Which pressure gives SnGeSiC (Pmm2) a mean nearest-neighbour distance of 2.0551 Å, within 0.0030 Å? Runs with PBEsol in VASP settle it. The available settings are 0, 5, 10 and 15 GPa, and no others.

A first calculation at 0 GPa yields 2.1050 Å. The current result is too high. Because pressure usually brings the atoms closer together, the step goes to 5 GPa. It gives 2.0769 Å. The linear estimate from the last two runs is about 8.9 GPa, so the next run is at 10 GPa, the closest available setting: 2.0546 Å. That meets the target 2.0551 Å within the tolerance. Search complete after three runs.

Table of the runs described above, in the order made:

| pressure (GPa) | mean nearest-neighbour distance (Å) |
|---|---|
| 0 | 2.1050 |
| 5 | 2.0769 |
| 10 | 2.0546 |